The task is to find the share of Mg replaced by Cd at which Mg4SiSnO8 (F-43m) has a volume per atom of 12.14 Å³, to within 0.10 Å³. The calculations use SevenNet-0 in SevenNet. Only the following settings are available for runs: 0, 25, 50, 75 and 100 %.

We begin at 100 % and obtain 13.35 Å³.

The result at the extreme setting exceeds the target, which leaves settings on a single side. Of these, 50 % is the next to run, and it returns 12.11 Å³.

We have reached the target of 12.14 Å³ within the tolerance, which ends the search.

An interpolation between the runs places the exact value of 12.14 Å³ at about 51.2 %.